**Matching a specified transverse speed of sound among crystals of space group R32**

Target: transverse speed of sound of 4.68 km/s, tolerance 0.08 km/s. Candidates: 13 crystals of space group R32. Method: MACE-MPA-0. Program: MACE 0.3.16. Calculations are made one candidate at a time. The candidates and their mean nearest-neighbour distance, as obtained in earlier calculations:

```
candidate	mean nearest-neighbour distance (Å)
IrRu5	2.671
MgSiO3	1.854
YAl2GaO6	1.915
Ta2CuAgO6	2.053
ScIn3O6	2.126
GaInO3	2.051
Ni5Sn	2.535
LiMgOs2O6	1.955
LuYS3	2.687
SrSc2B2O7	1.610
CrFeO3	2.019
ScFeO3	2.040
MgGeO3	1.953
```

Among crystals of space group R32, a larger mean nearest-neighbour distance has mostly gone with a lower transverse speed of sound in earlier results. The next candidate is chosen on this basis.

The first candidate is GaInO3. Its transverse speed of sound is 3.28 km/s.

The value is too low. MgSiO3, with its smaller mean nearest-neighbour distance of 1.854 Å, is calculated next and yields 5.60 km/s.

Assuming a linear relation between the last two points gives 1.932 Å. The remaining candidate closest to this in mean nearest-neighbour distance is YAl2GaO6 (1.915 Å). Its value is 4.04 km/s.

Outcome: no match. Expected range of mean nearest-neighbour distance, derived from the results so far and the search rule: 1.854 Å to 1.915 Å. Untried candidates within this range: none. Closest computed value: 4.04 km/s, for YAl2GaO6. Runs performed: three runs.